Screening crystals of space group Pm for a chosen value of formation energy

Which of these 8 crystals of space group Pm has a formation energy of -0.774 eV/atom, within 0.040 eV/atom? I answered this with PBEsol calculations in Quantum ESPRESSO, one candidate after another.

The candidates and their mean atomic masses, which are already known:

| candidate | mean atomic mass (u) |
|---|---|
| CoNi5PdIrSi8 | 54.7 |
| Ti7IrSi8 | 47.0 |
| Ge2SiN4 | 32.8 |
| Zn2Cd4Se3S3 | 76.1 |
| Ta2NbCN2 | 82.5 |
| Sc2Al3Ga3N8 | 30.8 |
| Si3GeSn2Sb8 | 97.7 |
| Fe2Ni5Pd4Pt | 85.5 |

In earlier results for crystals of space group Pm, the mean atomic mass and the formation energy mostly rise together, with a higher mean atomic mass usually meaning a higher formation energy. This guides my choice.

For Sc2Al3Ga3N8, the first candidate, I get -1.176 eV/atom. That is too low, so I take a crystal with a higher mean atomic mass: CoNi5PdIrSi8, with 54.7 u. It gives -0.601 eV/atom. Going by a straight line through the last two results, the target lies near a mean atomic mass of 47.5 u. The closest remaining candidate is Ti7IrSi8, at 47.0 u, which gives -0.776 eV/atom. So this is the one, found after three runs.